### Which biaxial strain in the (001) plane brings the volume per atom of CoAgMo6 (Pm-3) to a set value

We look for the biaxial strain in the (001) plane that brings the volume per atom of CoAgMo6 (Pm-3) to 15.37 Å³, allowing a deviation of 0.03 Å³. The runs are SevenNet-l3i5 calculations carried out in SevenNet 0.13.0. Calculations are available only at -0.8, 0, +0.8 and +1.6 %, so the answer has to be chosen from among these settings.

The first run, at +1.6 %, gives 15.74 Å³. As the value we have is too high, we use the fact that stretching a crystal usually gives it more volume to decide where to go next. This points to 0 %, for which the calculation gives 15.37 Å³. That is close enough to the target, and the search is complete after two runs.